To find a crystal with an ionisation energy of 4.857 eV (within 0.100 eV) among 12 films with (001) faces, I ran PBEsol calculations in VASP 6.6.1, one candidate after another. The table below gives the band gap for each candidate, taken from earlier calculations.

```
candidate,crystal structure,film,band gap (eV)
PbF2(001),P2_12_12_1,12.1 Å,4.2
InAs(001),Pa-3,11.1 Å,0.3
MgZnO2(001),I4_1/amd,4.3 Å,1.2
BaI2(001),Pnma,10.6 Å,3.9
KBrO4(001),I4_1/a,13.0 Å,3.2
Al2Ga2SiO8(001),C2/m,7.5 Å,1.6
SiSn(001),Pmma,"12.1 Å, H-capped",0.3
TaInSe2S2(001),P2_1/c,12.7 Å,0.2
Ba2SnO4(001),I4/mmm,19.9 Å,2.5
Ca3AsN(001),Pnma,6.6 Å,0.6
TiO2(001),Pbcn,9.8 Å,2.6
KSbS2(001),C2/c,5.8 Å,1.3
```

Within films with (001) faces, earlier results point to a higher ionisation energy for those with a larger band gap in most cases, so I used that as a guide. I started with PbF2(001), which came out at 6.451 eV. Being above the target, this pointed towards a smaller band gap, so I took TiO2(001) next, with a band gap of 2.6 eV, and got 7.025 eV. TiO2(001) went the wrong way, contrary to the rule of thumb, which shows that the band gap is not the whole story. Since the result is above the target, I picked Ca3AsN(001), whose band gap is smaller, at 0.6 eV. It came out at 2.181 eV. A straight line through the last two results puts the target at a band gap of about 1.7 eV. Of those left, Al2Ga2SiO8(001) comes nearest with 1.6 eV, and it gave 6.633 eV. Going by a straight line through the last two results, the target should lie at a band gap near 1.2 eV. I chose MgZnO2(001) (1.2 eV), the closest of those not yet tried, and got 4.603 eV. A linear estimate based on the last two runs points to a band gap of about 1.3 eV, so I took KSbS2(001), whose band gap of 1.3 eV is the nearest remaining. It gave 4.856 eV. This crystal fits the target, so no further candidates needed checking.